## Dependence of the minimum direct gap of ZrO2 (P4_2/nmc) on biaxial strain in the (110) plane

The aim was to find the biaxial strain in the (110) plane at which the minimum direct gap of ZrO2 (P4_2/nmc) reached 4.096 eV, within 0.010 eV. This was determined by calculations with BLYP in Quantum ESPRESSO. The calculations used structures that had previously been relaxed with PBE. Runs were possible only at the following settings: -3.6, -2.4, -1.2 and 0 %.

At 0 %, the initial calculation yielded 4.149 eV. Because the opening run sat at an extreme of the range and its result exceeded the target, the search continued from the one side left open. Setting −1.2 % was tried next and yielded 4.096 eV. This met the target of 4.096 eV within the tolerance, and no further runs were made.